Change in volume per atom among point defects in crystals that contain oxygen

Here the candidates are 10 point defects in crystals that contain oxygen, and the target is a change in volume per atom of 1.777 % within 0.300 %. We compute it with r2SCAN in VASP 6.6.1 for one crystal at a time. The distance to the site's neighbours of every candidate is already known from previous calculations. The values are collected here:

| candidate | crystal structure | defect | mean distance to neighbours (Å) |
|---|---|---|---|
| Li2ZrTeO6 | R3 | Zn-doped, cell of 40 atoms | 1.988 |
| Mg2ZnO3 | P-3m1 | Sb-doped, cell of 36 atoms | 2.295 |
| Ir3RuO8 | C2/m | 6.25% N | 1.935 |
| TiNbO4 | Imm2 | 12.5% N | 1.960 |
| MgZn2Cd3O6 | P3m1 | Ga-doped, cell of 36 atoms | 1.900 |
| K2NbSbO6 | Pmm2 | Ba-doped, cell of 40 atoms | 2.822 |
| Y3TiO6 | P-62m | 16.7% P | 2.268 |
| TiGa4O8 | C2/m | S-doped, cell of 26 atoms | 2.207 |
| SrSiO3 | cubic perovskite | Sb-doped, cell of 40 atoms | 2.032 |
| SrRu2PbO6 | Imm2 | 16.7% N | 1.791 |

For point defects in crystals that contain oxygen, earlier results suggest a simple rule: a larger distance to the site's neighbours usually means a larger change in volume per atom. We let this rule steer the search. We start with SrRu2PbO6 with 16.7% N and obtain -0.382 %. With the value too low, the next choice is TiNbO4 with 12.5% N, which has a larger distance to the site's neighbours of 1.960 Å and gives -1.016 %. Against the expected trend, TiNbO4 with 12.5% N takes us further from the target. The distance to the site's neighbours alone does not decide the outcome, and we go on. As the value falls short of the target, the next candidate is chosen with a larger distance to the site's neighbours. This is S-doped TiGa4O8 (2.207 Å), which yields 4.074 %. Fitting a straight line to the last two results points to a distance to the site's neighbours of about 2.096 Å. The nearest candidate left is Sb-doped SrSiO3 with 2.032 Å, and we find 5.896 %. The value for Sb-doped SrSiO3 departs from the target, contrary to the guide. The distance to the site's neighbours is evidently not the only thing that matters, so we keep searching. With the result too high, the next choice is Zn-doped Li2ZrTeO6, which has a smaller distance to the site's neighbours (1.988 Å). The calculation gives 1.794 %. The search ends here, since this is the crystal we wanted.